A crystal with a given maximum zone-centre phonon frequency without LO shift among crystals of space group R3m that contain phosphorus

Which of 10 crystals of space group R3m that contain phosphorus has a maximum zone-centre phonon frequency without LO shift of 432.5 cm⁻¹, within 20.0 cm⁻¹? The maximum zone-centre phonon frequency without LO shift is calculated with PET-OMAD-S in UPET 0.3.1, one candidate at a time.

Before the search, the bulk modulus of each candidate is known from previous calculations, as listed below.

| candidate | bulk modulus (GPa) |
|---|---|
| AlGa2In2P5 | 72.5 |
| AlBPN | 166.1 |
| CdSnAsP | 55.8 |
| InBSbP | 74.0 |
| In4Sb2AsP | 47.6 |
| Al4GaP5 | 81.9 |
| Al2GaInP4 | 76.1 |
| GaBSbP | 86.6 |
| AlBSbP | 86.9 |
| Al2SbP | 63.6 |

Guide for the search: in earlier results for crystals of space group R3m that contain phosphorus, a higher bulk modulus mostly came with a higher maximum zone-centre phonon frequency without LO shift.

We start with AlBPN and obtain 834.8 cm⁻¹. The value exceeds the target. A crystal with a lower bulk modulus is next, AlBSbP with 86.9 GPa, and it gives 669.4 cm⁻¹. Above the target: the next choice is In4Sb2AsP, with a lower bulk modulus of 47.6 GPa, giving 295.8 cm⁻¹. Linear estimate for the bulk modulus: about 62.0 GPa. The nearest remaining candidate, Al2SbP at 63.6 GPa, gives 410.0 cm⁻¹. Joining the last two results by a straight line gives a bulk modulus of about 66.8 GPa. Among those left, AlGa2In2P5, at 72.5 GPa, is nearest. Its result is 433.2 cm⁻¹. The match is within the tolerance, so the search over crystals is complete.